### A wanted electron affinity for TiNiO3 (R-3): finding the right thickness of a film with (0001) faces

Here it is shown how the thickness of a film with (0001) faces can be found at which the electron affinity of TiNiO3 (R-3) equals 1.9 eV to within 0.3 eV. Each run is a calculation with r2SCAN in the unnamed plane-wave code. Before these calculations, the crystal structures had been relaxed with PBEsol. The choice of settings is limited, since a run can be set up only at 4.5, 9, 13.6 and 18.1 Å.

At 9 Å, the first run gives 6.3 eV.

Since the value is too high and the right direction is not yet known, a second run is made at 18.1 Å. This gives 7.0 eV.

The result is further from the target than before, which shows that the wrong direction was chosen. A run at 4.5 Å, on the other side, gives 1.9 eV.

The target is therefore met within the tolerance, and the search ends here after three runs.